Share of In replaced by Bi as a handle on the volume per atom of InAgO2 (R-3m)

Let's find, for InAgO2 (R-3m), the share of In replaced by Bi at which the volume per atom is 17.14 Å³, allowing 0.20 Å³ either way. The calculations are done with SevenNet-0 in SevenNet. Here the choice is fixed in advance: a run is possible at 0, 33.3, 66.7 and 100 % and at no other setting.

Our first run is at 100 %, and it returns 18.99 Å³. Look at where we started: an end of the range, and the value was already too high. Only one direction is left, so we go to 66.7 %, which gives 17.68 Å³. The last step helped, but only partly, so we push on to 33.3 % and get 16.43 Å³. So the search ends without a hit. 33.3 % and 66.7 % are neighbours, and 17.14 Å³ falls between their results, but neither is within the tolerance. The closer one is 66.7 %, at 17.68 Å³. A straight line between the two reaches 17.14 Å³ at about 52 %.